Our target is a lattice parameter c of 13.002 Å for MoSnO5 (Amm2), with a tolerance of 0.020 Å. The setting we vary is the pressure, and each run uses LDA in CP2K. Calculations are available only at the following settings: 0, 5, 10 and 15 GPa.

At 0 GPa, the first calculation gives 13.392 Å. The next run uses 5 GPa. It was chosen because the value so far is too high and because pressure usually shortens the lattice parameters. The result is 13.207 Å.

A straight line through the last two runs reaches the target at about 10.5 GPa. The nearest setting available is 10 GPa, which gives 13.065 Å. The result moved toward the target without reaching it, so the next run goes further, to 15 GPa, and gives 12.941 Å. The workflow stops here and reports that no setting reaches the target. The target of 13.002 Å lies between the results of the adjacent settings 10 GPa and 15 GPa, and neither is within the tolerance. Of the two, 15 GPa is closer, giving 12.941 Å. A linear estimate between them suggests about 12.5 GPa.

All runs described so far are summarized below, listed in the order they were performed.

```
pressure (GPa)   c (Å)
0               13.392
5               13.207
10              13.065
15              12.941
```